This entry determines the pressure at which the volume per atom of LiCl (rock salt) reaches 15.28 Å³, within 0.20 Å³, using PBE+D3 calculations in SIESTA. The data cover the settings 0, 2.5, 5 and 7.5 GPa and no others.

The first run, at 0 GPa, gives 16.66 Å³.

It is known that pressure lowers the volume per atom. With the current value too high, the next run uses 2.5 GPa and yields 15.59 Å³.

A further step in the same direction, to 5 GPa, returns 14.79 Å³.

The target of 15.28 Å³ lies between the results for the neighbouring settings 2.5 GPa and 5 GPa, but neither result is within the tolerance. The closest is 2.5 GPa, with 15.59 Å³. A straight line between the two results reaches the target at about 3.5 GPa.

All runs are collected in the following table, in the order carried out.

\begin{tabular}{lr}
\hline
pressure (GPa) & volume per atom (Å³) \\
\hline
0 & 16.66 \\
2.5 & 15.59 \\
5 & 14.79 \\
\hline
\end{tabular}